At what share of Co replaced by Cu does the formation energy of Co5IrWMo (Amm2) come to 0.139 eV/atom, within a tolerance of 0.020 eV/atom? Calculations with PET-OMat-S in UPET 0.3.1 are used to find out. Calculations for this entry are available only at 0, 20, 60, 80 and 100 %.

A first calculation at 0 % returns −0.126 eV/atom.

The opening run sat at the end of the available range and fell short of the target. Only one direction is left to try, so 60 % follows, with a result of 0.138 eV/atom. This result lies within the tolerance, and the search ends.